We ask which of 10 crystals that contain fluorine has a band gap of 5.28 eV, within 0.20 eV, and calculate the band gap one candidate at a time with WC in GPAW 26.7.0.

Previous calculations supply the formation energy for each candidate, listed here.

| candidate | structure | formation energy (eV/atom) |
|---|---|---|
| ZnCd2F6 | P-3m1 | -2.13 |
| BaSrF4 | P4/mmm | -3.88 |
| Sc3C2F | P-3m1 | -1.38 |
| Ca4Cl5F3 | P-43m | -2.82 |
| SnF3 | Fm-3m | -2.40 |
| PbF3 | Fm-3m | -2.09 |
| PdSnF6 | R-3 | -1.85 |
| SiF3 | Fm-3m | -2.56 |
| CuSnPF | P4/mmm | -0.65 |
| LaH2F | P6/mmm | -1.64 |

The choice follows a trend in earlier results for crystals that contain fluorine: a higher formation energy usually comes with a smaller band gap.

1. LaH2F comes first and gives 2.40 eV.
2. Too low. The next candidate, Ca4Cl5F3, has a lower formation energy (-2.82 eV/atom) and yields 5.16 eV.

The search therefore ends with this crystal after two runs.